It was to be determined at which pressure the mean nearest-neighbour distance of IrRu6 (P-3m1) comes to 2.6539 Å within 0.0007 Å. Calculations were performed with SevenNet at the SevenNet-l3i5 level. The accessible settings are restricted to 0, 1.5, 3 and 6 GPa, and no runs are possible at any other value.

At 0 GPa, a value of 2.6683 Å was obtained in the first run.

A value that is too high has been obtained up to this point. Since pressure usually brings the atoms closer together, the setting 3 GPa is selected next, and the result is 2.6611 Å.

The last two results, joined by a straight line, place the target at about 6.0 GPa. At 6 GPa, the nearest setting available, 2.6543 Å was obtained.

This lies within the tolerance, and the search is ended.

All runs described above are listed in the table below in the order in which they were performed.

```
pressure (GPa)  mean nearest-neighbour distance (Å)
0                                            2.6683
3                                            2.6611
6                                            2.6543
```